## Search over pressure for a set lattice parameter c of Si3Ge5 (P3m1)

The question is which pressure brings the lattice parameter c of Si3Ge5 (P3m1) to 13.0214 Å, within 0.0060 Å. Calculations with PBE in VASP 6.6.1 answer it. The available settings are 0, 0.5, 1, 1.5 and 2 GPa. No others can be run.

First setting: 0 GPa. Result: 13.0533 Å. The value so far is too high. It is known that pressure usually shortens the lattice parameters. This points to 1 GPa. The run there gave 12.9945 Å.

Fitting a straight line to the last two points puts the target at about 0.54 GPa. The run at 0.5 GPa, the nearest option, gives 13.0233 Å. This is within the tolerance. The search ends.

The table lists every run described above, in the order made.

```json
[
  {"pressure (GPa)": 0, "c (Å)": 13.0533},
  {"pressure (GPa)": 1, "c (Å)": 12.9945},
  {"pressure (GPa)": 0.5, "c (Å)": 13.0233}
]
```